Target: a mean nearest-neighbour distance of 2.526 Å within 0.020 Å. Candidates: 10 crystals of space group P3m1. Calculations: PBE, the unnamed code, one at a time. Candidates and their known mean atomic mass:

```
candidate     mean atomic mass (u)
Ge11Sn                          76
ZrHfCN                          74
AlGaIn2P4                       56
Zn3CdSe4                        78
Zr2HfTaNb2N6                    68
Zn3CdS4                         55
Sc3Ga5N8                        37
Zn3CdO4                         47
Mg3Cd3Se2S4                     58
CdHg2Te2Se                     141
```

The choice is guided by earlier results for crystals of space group P3m1, in which those with a higher mean atomic mass mostly also have a larger mean nearest-neighbour distance.

1. First, Zn3CdS4. Result: 2.376 Å.
2. The result falls short of the target. Next: Ge11Sn, whose mean atomic mass is higher (76 u). Result: 2.515 Å.

This meets the target of 2.526 Å, so the search ends with this crystal.